The task is to find the biaxial strain in the (001) plane at which SrSiO3 (cubic perovskite) has a density of 5.589 g/cm³, within 0.004 g/cm³. Calculations with rSCAN in GPAW 26.7.0 provide the answer. Only the settings -1.5, -1, -0.5 and 0 % are available for runs.

You start at 0 % and obtain 5.527 g/cm³. The current value is too low. From physics we know that stretching a crystal usually lowers its density, so -0.5 % is the sensible next choice. It yields 5.557 g/cm³.

Drawing a straight line through the last two results puts the target near -1.03 %. The run at -1 %, the nearest setting, gives 5.586 g/cm³. With this result the search is complete.